# Screening crystals of space group R3m for density of states near the Fermi level

To find which of 10 crystals of space group R3m has a density of states near the Fermi level of 0.79 states/eV per atom within 0.03 states/eV per atom, candidates are calculated singly with vdW-DF2 in SIESTA 5.4.2. The crystal structures were relaxed beforehand with PBEsol.

The candidates and their known mean atomic masses are:

| candidate | mean atomic mass (u) |
|---|---|
| KVTe2 | 86 |
| ZrNbSiC | 56 |
| Nb2Si3C5 | 33 |
| KVSe2 | 62 |
| FeCo2 | 58 |
| NbCrSiC | 46 |
| TiNbSiC | 45 |
| NbVSiC | 46 |
| KVS2 | 39 |
| Si7C | 26 |

Among crystals of space group R3m, a higher mean atomic mass has mostly gone with a higher density of states near the Fermi level in earlier results. The search uses this to pick the next candidate.

A first calculation for KVTe2 yields 0.94 states/eV per atom.

With the value too high, the next candidate is KVSe2, with a lower mean atomic mass (62 u). It yields 1.05 states/eV per atom.

With KVSe2, the result moves the wrong way despite the rule of thumb, so the mean atomic mass does not explain everything. The search proceeds. Since the value is above the target, NbCrSiC is chosen for its lower mean atomic mass of 46 u. Its result is 0.79 states/eV per atom.

The crystal matches the target of 0.79 states/eV per atom. The search ends after three runs.